### Finding the biaxial strain in the (11-20) plane that gives SiGe (wurtzite) the wanted maximum zone-centre phonon frequency without LO shift

Problem: at which biaxial strain in the (11-20) plane does the maximum zone-centre phonon frequency without LO shift of SiGe (wurtzite) reach 405 cm⁻¹, to within 1 cm⁻¹? We answer this with PBEsol calculations in GPAW. Keep in mind that calculations are available only at -2.4, -1.2, 0, +1.2 and +2.4 %, so the answer has to be one of these settings.

We start at 0 % and obtain 407 cm⁻¹. Too high. To learn which direction helps, we make a second run at +2.4 % and obtain 397 cm⁻¹.

The results at 0 % and +2.4 % lie on either side of the target. A run at +1.2 %, between the two, gives 402 cm⁻¹. No setting meets the tolerance. The target of 405 cm⁻¹ lies between the results for 0 % and +1.2 %, which are neighbouring settings, but neither result is close enough. The closer of the two is 0 %, with 407 cm⁻¹. A straight line between the two results reaches 405 cm⁻¹ at about +0.5 %.